The goal is a crystal with a work function of 4.367 eV. A deviation of up to 0.010 eV is accepted. There are 10 films that contain germanium to choose from. We calculate them one by one with PBE in SIESTA. The table below gives the mean nearest-neighbour distance of every candidate. These values come from earlier calculations.

| candidate | crystal structure | film | mean nearest-neighbour distance (Å) |
|---|---|---|---|
| NiPd2RuGe2(100) | P4/nmm | 5.5 Å | 2.488 |
| NiPdGe2(010) | Pmn2_1 | 11.3 Å | 2.464 |
| W3Mo3Si2Ge4(10-10) | – | 8 Å, Si at the surface | 2.512 |
| AlAu2Ge3(311) | – | 8 Å, Al at the surface | 2.635 |
| NiGe(100) | Pnma | 5.3 Å | 2.374 |
| Ta2NbGe6(001) | C222 | 6.8 Å | 2.657 |
| NiRuGe2(110) | P4/mmm | 8.5 Å | 2.541 |
| Ca3Co6Ge2As4(101) | – | 11 Å, Ge at the surface | 2.420 |
| Ni3SiGe2(100) | – | 8 Å, Si at the surface | 2.349 |
| SnGeSiC(11-20) | R3m | 5.6 Å | 2.086 |

Among films that contain germanium, earlier results link a larger mean nearest-neighbour distance to a smaller work function in most cases. This guides the search.

First comes W3Mo3Si2Ge4(10-10). Its result is 4.339 eV.

The result is too low. We turn to a smaller mean nearest-neighbour distance and choose NiPdGe2(010) (2.464 Å). It yields 4.492 eV.

A straight line through the last two results puts the target at a mean nearest-neighbour distance of about 2.503 Å. Of the crystals left, NiPd2RuGe2(100) comes nearest, with 2.488 Å. It gives 4.361 eV.

This is the crystal that was looked for. The search took three runs.